Screening of crystals that contain zinc for transverse speed of sound

This memo describes a search among 9 crystals that contain zinc for one with a transverse speed of sound of 4.46 km/s, within 0.10 km/s. Candidates are calculated one by one with r2SCAN in the unnamed plane-wave code.

The following table summarises the mean nearest-neighbour distance of the candidates, taken from earlier calculations.

| candidate | mean nearest-neighbour distance (Å) |
|---|---|
| ZnCdSb4 (F222) | 2.778 |
| ZnSiP2 (P-4m2) | 2.294 |
| Zn2HgTe3 (P6_3mc) | 2.682 |
| MgZnO2 (P4/mmm) | 2.117 |
| Zn3TeSeS (P3m1) | 2.441 |
| Li2Zn2AsP (P-4m2) | 2.499 |
| Zn6SnO8 (Fm-3m) | 2.104 |
| Mg2ZnCdO4 (Amm2) | 1.982 |
| ZnNiSn2 (P-3m1) | 2.567 |

Previous results for crystals that contain zinc suggest that a larger mean nearest-neighbour distance is mostly accompanied by a lower transverse speed of sound. The next candidate is chosen on this basis.

1. A first calculation, for ZnSiP2, gives 4.15 km/s.
2. Since the result falls short of the target, the next candidate should have a smaller mean nearest-neighbour distance. This is MgZnO2 (2.117 Å), which gives 4.41 km/s.

The crystal sought has thus been found after two runs.